The task is to identify, among 10 crystals that contain sulfur, a crystal whose band gap equals 0.6 eV within 0.1 eV. Calculations are performed with HSE06@PBE in GPAW 26.7.0 for one candidate at a time. The crystal structures were taken from an earlier relaxation with PBE.

The candidates are listed below together with their mean atomic mass, which is known beforehand.

```json
[
  {"candidate": "ZnPbS2", "structure": "R3m", "mean atomic mass (u)": 84.17},
  {"candidate": "Cs2CdAu4S4", "structure": "Ibam", "mean atomic mass (u)": 117.67},
  {"candidate": "Pb6TeSe2S3", "structure": "P4/mmm", "mean atomic mass (u)": 135.41},
  {"candidate": "BiSb3Te4S2", "structure": "Cm", "mean atomic mass (u)": 114.88},
  {"candidate": "MgPbSeS", "structure": "Pmm2", "mean atomic mass (u)": 85.63},
  {"candidate": "AlGaIn2S6", "structure": "P-6m2", "mean atomic mass (u)": 51.87},
  {"candidate": "BaCaSO", "structure": "R3m", "mean atomic mass (u)": 56.37},
  {"candidate": "Zn3Te2S", "structure": "I-4m2", "mean atomic mass (u)": 80.57},
  {"candidate": "In4TeS3", "structure": "Pm", "mean atomic mass (u)": 85.38},
  {"candidate": "BaCSNCl", "structure": "P2_1/m", "mean atomic mass (u)": 46.17}
]
```

For crystals that contain sulfur, earlier results indicate that a higher mean atomic mass mostly comes with a smaller band gap, so the next candidate is picked accordingly.

1. The first candidate is ZnPbS2, for which the band gap comes out as 1.5 eV.
2. To bring the value down toward the target, a crystal with a higher mean atomic mass is chosen next: BiSb3Te4S2, at 114.88 u, which gives 0.7 eV.

This lies within the tolerance around the target of 0.6 eV, so this crystal is the one sought, found after two runs.